# Biaxial strain in the (0001) plane required for a target in-plane stress in Si3Sn2Pb3 (R3m)

The question is which biaxial strain in the (0001) plane brings the in-plane stress of Si3Sn2Pb3 (R3m) to 1.5 GPa, with a tolerance of 0.2 GPa. It is answered with PBE calculations in VASP. The available settings are limited to -2, -1, +1 and +2 %.

The initial run is at +1 %. It gives 0.8 GPa. The last result is too low. Given that more stretching needs more tensile stress, the search moves to +2 %. This setting yields 1.6 GPa. This run is within the tolerance. No further settings are tried.